## A survey of crystals that contain nickel in search of a wanted bulk modulus

Suppose we need a crystal with a bulk modulus of 221 GPa, within 7 GPa, from a set of 11 crystals that contain nickel. Calculations with r2SCAN in the unnamed code are done for one candidate after another.

We begin from the formation energy of each candidate, known from earlier calculations and shown in the table below.

| candidate | formation energy (eV/atom) |
|---|---|
| Ni2Si (antifluorite) | -0.38 |
| NiSiGe (P4/mmm) | -0.23 |
| SrNiBr6 (R-3m) | -1.16 |
| NiRuSi (half-Heusler) | 0.04 |
| Al3NiCu (P3m1) | -0.46 |
| NiSi (CsCl type) | -0.24 |
| NiTe (NiAs type) | -0.15 |
| NiAgRu2 (P4/mmm) | 0.55 |
| SrNiF6 (R-3m) | -2.75 |
| Ni4W (I4/m) | -0.06 |
| Ta8NiPt3 (P422) | -0.42 |

The choice is guided by a trend seen in earlier results for crystals that contain nickel: a higher formation energy mostly comes with a higher bulk modulus. The search opens with Al3NiCu, whose bulk modulus is 132 GPa. That falls short, so a crystal with a higher formation energy is next. For NiRuSi, with a formation energy of 0.04 eV/atom, we find 210 GPa. Being below the target, this points to a higher formation energy, so we try NiAgRu2 at 0.55 eV/atom. It yields 229 GPa. A search of this kind can end without a result, and this one did. The rule that steered the search, together with the values already obtained, places the wanted formation energy between 0.04 eV/atom and 0.55 eV/atom. None of the remaining candidates lies in that interval, and the closest result, 229 GPa, belonged to NiAgRu2.